Locating the biaxial strain in the (001) plane at which CoSi2 (fluorite) attains a given density

We seek the biaxial strain in the (001) plane at which the density of CoSi2 (fluorite) equals 5.096 g/cm³ to within 0.004 g/cm³. The calculations use PBEsol as implemented in GPAW 26.7.0. Runs are limited to -1, -0.5, 0, +0.5 and +1 %, and no intermediate settings are available.

The first run, at +1 %, gives 5.018 g/cm³. Physically, stretching a crystal usually lowers its density. As the value so far is too low, the next run was made with 0 %, which yields 5.060 g/cm³.

A linear estimate from the last two results places the target near −0.86 %. We therefore run at −1 %, the closest available setting, and obtain 5.099 g/cm³. This value, 5.099 g/cm³ at −1 %, meets the target of 5.096 g/cm³, so three runs were sufficient.